### Picking one of the crystals of three elements by its volume per atom

Which of these 16 crystals of three elements has a volume per atom of 36.8 Å³, within 1.0 Å³? To find out, I calculate the volume per atom for one candidate at a time with MACE-MPA-0+D3(BJ) in MACE 0.3.16. Below, each candidate is listed with its mean atomic mass, which was known beforehand.

\begin{tabular}{lrr}
\hline
candidate & structure & mean atomic mass (u) \\
\hline
Hg2PbI6 & R3m & 152.2 \\
Al8As5P3 & P2 & 42.7 \\
Na3InF6 & Fm-3m & 29.8 \\
K2GeF6 & P-3m1 & 29.4 \\
KScO2 & I4\_1/amd & 29.0 \\
Mg2SnS3 & Immm & 43.9 \\
GeSnO4 & P-42\_1m & 42.6 \\
Li4I3Cl & P3m1 & 55.5 \\
LaTaO4 & C2/c & 64.0 \\
GdGa3O6 & R3 & 46.2 \\
TiSi4C5 & R3m & 22.0 \\
ZrSiS & P4/nmm & 50.5 \\
ZrHfS4 & C2/m & 66.3 \\
Na3SbO4 & P2/c & 31.8 \\
Cd4HgTe5 & Cm & 128.8 \\
ZrHfS6 & Pm & 57.8 \\
\hline
\end{tabular}

The choice was guided by earlier results for crystals of three elements, where those with a higher mean atomic mass mostly had a larger volume per atom.

I started with TiSi4C5, which gave 10.8 Å³. That is too low, so the next candidate has a higher mean atomic mass: Hg2PbI6, with 152.2 u. It gave 37.2 Å³. That matches the target of 36.8 Å³ within the tolerance, so this is the crystal I was looking for. It took two runs to find it.